The search covers 11 crystals that contain manganese. Mean nearest-neighbour distance is calculated successively with r2SCAN+rVV10 in the unnamed code until a value within 0.010 Å of 2.338 Å is found. Mean atomic mass of the candidates, known in advance:

```
candidate	structure	mean atomic mass (u)
MgMnS2	P-4m2	36
MnFe3Co2Pt2	Pmmm	91
Ti3NbMn4	Fmmm	57
MnCo5Ni2	I4/mmm	58
Mn2CdReGe2	Cccm	92
Li2MnCoP2	P-4m2	32
MgMnTe2	P-4m2	84
KMnAgCl6	P312	46
MnAg2Sn	Heusler	97
MnNi2Sn	Heusler	73
MgMnSe2	P-4m2	59
```

For crystals that contain manganese, earlier results indicate that the mean nearest-neighbour distance is mostly larger where the mean atomic mass is higher. Candidates are selected accordingly.

1. Candidate 1: Mn2CdReGe2, result 2.576 Å.
2. The result exceeds the target. The next choice, MnCo5Ni2, has a lower mean atomic mass of 58 u and gives 2.487 Å.
3. Above target. A candidate with a lower mean atomic mass is taken: MgMnS2, mean atomic mass = 36 u, giving 2.410 Å.
4. Too high. Next candidate with a lower mean atomic mass: Li2MnCoP2 (32 u), result 2.335 Å.

With 2.335 Å, Li2MnCoP2 meets the target of 2.338 Å after four runs.